Which of 11 crystals of two elements has a density of 2.529 g/cm³, within 0.300 g/cm³? We calculate the density of one candidate at a time with PBE+D3 in CP2K 2026.2.

The mean atomic mass of every candidate is already known, as the table below lists.

| candidate | mean atomic mass (u) |
|---|---|
| GaAs (zinc blende) | 72.32 |
| SiO2 (P6_222) | 20.03 |
| CdS (rock salt) | 72.23 |
| PbBi (WC type) | 208.09 |
| PbO (P4/nmm) | 111.60 |
| Li3Bi (Fm-3m) | 57.45 |
| GaP (zinc blende) | 50.35 |
| KAu2 (P6/mmm) | 144.35 |
| RbC8 (P6/mmm) | 20.17 |
| SiC (R3m) | 20.05 |
| Sn6C5 (C2/m) | 70.21 |

For crystals of two elements, earlier results link the two properties: where the mean atomic mass is higher, the density is mostly higher too. That pattern steers the search. For Sn6C5, the first candidate, the calculation returns 7.394 g/cm³. To bring the value down, we try SiO2, with a mean atomic mass of 20.03 u, which is lower. It returns 2.410 g/cm³. The result meets the target of 2.529 g/cm³, so this crystal is the answer.